## Search for a target band gap among crystals of three elements

Calculations with PBE0 in VASP, made for one candidate at a time, are used to identify which of 12 crystals of three elements has a band gap of 6.266 eV, within 0.200 eV. Structural relaxation preceded the calculations and was carried out with PBE+D3(BJ). Each candidate's mean atomic mass, known beforehand, is given in the following table.

| candidate | structure | mean atomic mass (u) |
|---|---|---|
| WMo3Se8 | Pmm2 | 92.0 |
| SnSeS | C2/m | 76.6 |
| ZrHfBr8 | P2 | 90.9 |
| ZrTiCl8 | P2 | 42.3 |
| LiAlBr4 | Cmmm | 58.9 |
| HfSn3Te8 | P-3m1 | 129.6 |
| Hf2TeSe3 | P2_1/m | 120.2 |
| Bi4SeS5 | Pm | 107.5 |
| Hf2Se3S | P3m1 | 104.3 |
| LiHO | Cmcm | 8.0 |
| MgCd2Cl6 | P-31m | 51.3 |
| Bi3SbTe6 | R3m | 151.4 |

Among crystals of three elements, a higher mean atomic mass has mostly gone with a smaller band gap in earlier results. The choice of candidate follows this. The first candidate is Hf2Se3S, with a calculated band gap of 1.639 eV. Too low a result leads to LiHO, a candidate with a lower mean atomic mass (8.0 u). The calculation gives 6.315 eV. Since its value falls within the tolerance, this crystal is the one sought.